**Choosing the biaxial strain in the (010) plane that gives NbInO4 (Cmmm) a wanted band gap**

For NbInO4 (Cmmm), where does the band gap hit 1.787 eV, to within 0.010 eV, as we vary the biaxial strain in the (010) plane? We find out with PBEsol in VASP. We're limited here, because the only settings available for a run are 0, +1.2, +2.4 and +3.6 %.

First we try +2.4 %. That gives 1.868 eV. We're too high, and we need a second point to see the trend, so we run at +1.2 %. The result is 1.949 eV. A straight line through the last two runs reaches the target at about +3.6 %. The nearest setting we can use is +3.6 %, and it gives 1.785 eV. This lands close enough to 1.787 eV, so we are done after three runs.